## Electron affinity among films with (110) faces

The question considered here is which of 8 films with (110) faces has an electron affinity of 2.7 eV, within 0.1 eV. The electron affinity is calculated for one candidate at a time with PBE+D3(BJ) in GPAW. The crystal structures had previously been relaxed with LDA, and these calculations were made on the relaxed structures.

Previous calculations have established the band gap of all candidates. The values are collected in the table that follows.

| candidate | crystal structure | film | band gap (eV) |
|---|---|---|---|
| BeSe(110) | zinc blende | 9.0 Å | 4.22 |
| SiS2(110) | I-42d | 5.7 Å | 2.13 |
| MgO(110) | – | 8 Å, Mg at the surface | 2.84 |
| GaSb(110) | zinc blende | 10.7 Å | 0.49 |
| Mg3Cd2O5(110) | – | 8 Å, Cd at the surface | 0.92 |
| ZnSnP2(110) | I-42d | 7.9 Å | 0.65 |
| Si2N2O(110) | Cmc2_1 | 9.3 Å | 3.71 |
| SiO2(110) | C222_1 | 12.9 Å | 2.35 |

Within films with (110) faces, earlier calculations show that a smaller electron affinity mostly accompanies a larger band gap. Candidates are chosen with this in mind.

Starting with SiS2(110), one obtains an electron affinity of 4.5 eV. As the result exceeds the target, the next candidate should have a larger band gap. BeSe(110), with 4.22 eV, gives 1.7 eV. According to a linear estimate, a band gap of approximately 3.47 eV should meet the target. The nearest of the remaining crystals is Si2N2O(110), whose band gap is 3.71 eV, and the calculation gives 2.7 eV. Since this result is within the tolerance, the crystal in question is the one looked for.